## Formation energy across crystals that contain scandium: finding a crystal with a set value

Suppose a formation energy of -2.87 eV/atom is required, within 0.10 eV/atom. Which of 15 crystals that contain scandium provides it? We calculate candidates one at a time, using the unnamed plane-wave code with r2SCAN. Earlier calculations give the following values of mean nearest-neighbour distance for the candidates.

```
candidate            mean nearest-neighbour distance (Å)
ScAlIn4As2N4 (P3m1)                                 2.22
YSc4GaN6 (Cmmm)                                     2.23
Sc4AlN5 (I4/m)                                      2.16
LiScGe (P6_3mc)                                     2.61
Y3Sc2InSb6 (P3m1)                                   3.01
LaScAl2O6 (I-42m)                                   1.98
Sc2NbSbO8 (Cm)                                      1.94
LaScO3 (P-6m2)                                      2.22
Sc2V2SiGe (P4mm)                                    2.62
Sc2GaInO6 (P-6m2)                                   2.03
Sc3AgN (Pm-3m)                                      2.39
Sc2CdSnO6 (P-6m2)                                   2.04
Sc3Ga5N8 (P3m1)                                     1.97
BaCaScTaO6 (F-43m)                                  2.17
ScIn5N6 (P3m1)                                      2.14
```

Here we rely on earlier results for crystals that contain scandium, in which a larger mean nearest-neighbour distance mostly goes together with a higher formation energy.

To start, we take Sc2V2SiGe, which gives -0.70 eV/atom.

Too high, then. Next is Sc2CdSnO6, whose mean nearest-neighbour distance of 2.04 Å is smaller, and it yields -2.44 eV/atom.

To bring the result down, the search picks a crystal with a smaller mean nearest-neighbour distance: Sc2NbSbO8 (1.94 Å). It gives -2.91 eV/atom.

Here we have found the crystal in question, and no further run is needed.